Which of 9 crystals that contain germanium has a Young's modulus of 73.0 GPa, within 10.0 GPa? We calculated the Young's modulus one candidate at a time with PET-OMat-S+D3(BJ) in UPET 0.3.1.

The table below lists the volume per atom of each candidate, as known from earlier calculations.

<table>
<tr><th>candidate</th><th>volume per atom (Å³)</th></tr>
<tr><td>HfGe5N8 (R-3m)</td><td>10.65</td></tr>
<tr><td>Ge2SnN4 (P2_1/m)</td><td>13.87</td></tr>
<tr><td>Cs3LiGe4 (Pnma)</td><td>34.35</td></tr>
<tr><td>MgGeN2 (R-3m)</td><td>9.42</td></tr>
<tr><td>Sr6GeO8 (Fm-3m)</td><td>16.86</td></tr>
<tr><td>Ga2CdGeAs4 (I-42m)</td><td>24.12</td></tr>
<tr><td>Ge3N4 (I-43d)</td><td>11.43</td></tr>
<tr><td>MgGeSbAs (I2_12_12_1)</td><td>27.62</td></tr>
<tr><td>GeSnS4 (I4_1/a)</td><td>23.60</td></tr>
</table>

Earlier results for crystals that contain germanium show that those with a larger volume per atom mostly have a lower Young's modulus, which guides the choice among these candidates.

For Ge2SnN4, the first candidate, the Young's modulus is 161.9 GPa. Too high, so a larger volume per atom was needed next. Sr6GeO8, with a volume per atom of 16.86 Å³, yields 139.8 GPa. A straight line through the last two results puts the target at a volume per atom of about 25.90 Å³. Of the remaining candidates, MgGeSbAs (27.62 Å³) comes nearest, and it gives 51.2 GPa. The last two results, taken on a straight line, call for a volume per atom near 24.97 Å³, and the best match remaining, Ga2CdGeAs4 with 24.12 Å³, gives 77.2 GPa. With this the target of 73.0 GPa is met within the tolerance, and this crystal is the answer.